The pressure is sought at which the volume per atom of AlB3As2N6 (P3m1) reaches 9.78 Å³, within 0.07 Å³. This is answered by calculations with PBE+D3(BJ) in VASP 6.6.1. No settings other than 0, 2, 4, 6 and 8 GPa can be used for the runs.

The first run is made at 8 GPa. It gives 9.56 Å³. The present value is too low. The side to search is set by a known relation: pressure lowers the volume per atom. Accordingly 4 GPa is used. It yields 10.03 Å³. A straight line through the last two results points to about 6.1 GPa. The closest available setting, 6 GPa, gives 9.77 Å³. This is within the tolerance, and the search ends.